At which biaxial strain in the (110) plane does Na2Se (antifluorite) attain a strain normal to the plane of 1.407 %, to within 0.100 %? This was determined from PBEsol calculations performed with VASP 6.6.1. Calculations are available only at the following settings: -2, -1, +1 and +2 %.

An initial calculation at +2 % yields -1.306 %.
It is known that a crystal that is stretched in a plane usually gets thinner across it. As the value so far was too low, the search moved to -1 %, where the result was 0.671 %.
A linear estimate from the last two results places the target near -2.1 %. At the closest available setting, -2 %, we obtain 1.358 %.
With the target of 1.407 % reproduced within the tolerance, the search is complete.